At which strain along [010] under uniaxial stress does the uniaxial stress of Al5P4N (Imm2) reach -1.18 GPa, to within 0.20 GPa? We answer this with PBE+D3 calculations in SIESTA. We can run the calculations at -1.6, -0.8, +0.8 and +1.6 %, and at no other settings.

The search begins with a run at +0.8 %, which gives 1.16 GPa. So far the result is too high, and more stretching needs more tensile stress. That points to -0.8 % as the next setting. It gives -1.19 GPa. That is within the tolerance, which ends the search after two runs.